## A crystal with the wanted density among crystals that contain phosphorus

Target: a density of 5.54 g/cm³, within 0.20 g/cm³, for one of 14 crystals that contain phosphorus. Calculations are done one at a time with PET-OMAD-S in UPET 0.3.1. Known mean atomic masses of the candidates:

<table>
<tr><th>candidate</th><th>structure</th><th>mean atomic mass (u)</th></tr>
<tr><td>Ta3PC2</td><td>R32</td><td>99.6</td></tr>
<tr><td>Y4AsP3</td><td>Pm-3m</td><td>65.4</td></tr>
<tr><td>In4Sb3P</td><td>P-43m</td><td>106.9</td></tr>
<tr><td>Nb2AsP</td><td>Cm</td><td>72.9</td></tr>
<tr><td>Zn2CdHgP2Br2</td><td>Pmm2</td><td>83.2</td></tr>
<tr><td>Al3As2P</td><td>P3m1</td><td>43.6</td></tr>
<tr><td>Ga7Sb3As2P2</td><td>P1</td><td>76.1</td></tr>
<tr><td>GaIn4As4P</td><td>I4mm</td><td>86.0</td></tr>
<tr><td>Al5GaAsP5</td><td>Pmm2</td><td>36.2</td></tr>
<tr><td>Al4PS3N</td><td>P-6m2</td><td>27.7</td></tr>
<tr><td>In5As3P2</td><td>R3m</td><td>86.1</td></tr>
<tr><td>AlIn2BP4</td><td>Cm</td><td>48.9</td></tr>
<tr><td>Y2AsPO8</td><td>I-4m2</td><td>34.3</td></tr>
<tr><td>Nb2PC</td><td>P6_3/mmc</td><td>57.2</td></tr>
</table>

Among crystals that contain phosphorus, a higher mean atomic mass mostly goes with a higher density, according to earlier results. The choice follows this.

Beginning with Ga7Sb3As2P2 gives 5.24 g/cm³. The result is below target. Next comes Zn2CdHgP2Br2, whose mean atomic mass is higher at 83.2 u, and it gives 5.35 g/cm³. Done after two runs. Zn2CdHgP2Br2 gives 5.35 g/cm³, close enough to 5.54 g/cm³.